### Locating the pressure at which CdPbS2 (P3m1) reached the desired minimum direct gap

We sought the pressure at which CdPbS2 (P3m1) had a minimum direct gap of 1.77 eV, within 0.01 eV, and answered the question with PBEsol in Quantum ESPRESSO. Only the settings 0, 1, 2, 3 and 4 GPa were open to calculation.

The search began at 2 GPa, where the value came out at 1.75 eV. The value was too low. Since one run alone did not indicate the direction, a second one followed at 0 GPa, giving 1.80 eV.

A straight line through the last two runs reached the target at about 1.2 GPa. The nearest available setting was 1 GPa, which gave 1.77 eV. Since the value was within the tolerance, the search concluded, having required three runs in all.